# The longitudinal speed of sound of crystals that contain silver: locating a crystal with a wanted value

The task is to find which of 12 crystals that contain silver has a longitudinal speed of sound of 4.9 km/s, within 0.1 km/s. For this, the longitudinal speed of sound of one candidate after another is calculated with PET-OMat-S, using UPET. Before the search is started, the known values of mean nearest-neighbour distance for the candidates are listed, taken from earlier calculations.

| candidate | structure | mean nearest-neighbour distance (Å) |
|---|---|---|
| Al6Co3AgIr2 | P-3m1 | 2.539 |
| NiAgAu2Sn2 | Cmcm | 2.739 |
| Co3Ag | Pmmm | 2.434 |
| InAg6Sn | Pmm2 | 2.932 |
| Ag4Bi4Se7S | R3m | 2.871 |
| CoAg3 | Cu3Au type | 2.852 |
| Ti2CuAg | P4mm | 2.697 |
| Ti2Ag2SiGe | Pmn2_1 | 2.552 |
| LiAgSe | P2_1 | 2.671 |
| Al3Cu2Ag | P4/mmm | 2.639 |
| Al6Co3AgPt2 | P-3m1 | 2.572 |
| Ag2F | CdI2 type | 2.502 |

Earlier results for crystals that contain silver show that those with a larger mean nearest-neighbour distance mostly have a lower longitudinal speed of sound. This is used to guide the choice of the next candidate.

1. The calculation is first made for NiAgAu2Sn2, giving 2.8 km/s.
2. A smaller mean nearest-neighbour distance should bring the value up, so Co3Ag is chosen, with 2.434 Å. Its result is 4.9 km/s.

Since the result is close enough to the target, 4.9 km/s, this crystal is taken as the answer.